## A search over crystals of two elements for a set effective electron mass

Exercise: which of 8 crystals of two elements has an effective electron mass of 0.370 mₑ, within 0.010 mₑ? The effective electron mass is calculated with PW91 in VASP 6.6.1, one candidate at a time.

We already know the minimum direct gap of every candidate from earlier calculations. The values are as follows.

```
candidate     structure  minimum direct gap (eV)
Si3Ge              P3m1                    0.617
Li2Se      antifluorite                    3.368
GaN         zinc blende                    1.560
GeO2             rutile                    1.052
AlN         zinc blende                    4.041
CdSe        zinc blende                    0.476
BeTe        zinc blende                    3.635
PbTe          rock salt                    0.807
```

For crystals of two elements, earlier results link the two properties: a larger minimum direct gap mostly comes with a larger effective electron mass. This tells us which candidate to try. The first candidate is Si3Ge. Its effective electron mass comes out as 0.284 mₑ. The value is below the target. The next candidate should have a larger minimum direct gap. We take GaN, whose minimum direct gap is 1.560 eV. The result is 0.144 mₑ. For GaN the value moved the wrong way. The rule of thumb fails here. The minimum direct gap alone does not decide the result. We continue. We are too low. A crystal with a larger minimum direct gap should help. AlN has 4.041 eV and gives 0.377 mₑ. This is the crystal sought. We found it after three runs.